At which share of Sc replaced by In does the density of ScN (zinc blende) reach 5.271 g/cm³, within 0.200 g/cm³? Calculations with PET-MAD-S 1.6 in UPET 0.3.1 answer this. Settings other than 0, 25, 50, 75 and 100 % are not available.

First run: 25 %, with 4.288 g/cm³. The value is too low. With only one run, the direction is unknown, so 75 % is tried next and gives 6.002 g/cm³. A straight line through the last two runs reaches the target at about 54 %. The nearest available setting, 50 %, gives 5.159 g/cm³. The result is within the tolerance, so the search stops here, after three runs.

The following table collects each run described, in chronological order.

```
share replaced (%)	density (g/cm³)
25	4.288
75	6.002
50	5.159
```